The question is at which strain along [010] under uniaxial stress the mean nearest-neighbour distance of Mg2PN3 (Cmc2_1) equals 1.780 Å, to within 0.001 Å. It is answered by PBEsol calculations carried out in VASP 6.6.1. Runs are available only at the following settings: -2.4, -1.2, 0, +1.2 and +2.4 %.

The initial calculation at 0 % yields 1.783 Å. The current result is too high. It is known that stretching a crystal usually moves its atoms apart. Accordingly, -2.4 % is chosen next. Result: 1.775 Å.

The last two results, joined by a straight line, put the target near -0.9 %. The run is made at -1.2 %, the closest available setting, and gives 1.780 Å. At -1.2 %, with 1.780 Å, the condition is fulfilled, and the search ends after three runs.

Runs, in chronological order:

| strain (%) | mean nearest-neighbour distance (Å) |
|---|---|
| 0 | 1.783 |
| -2.4 | 1.775 |
| -1.2 | 1.780 |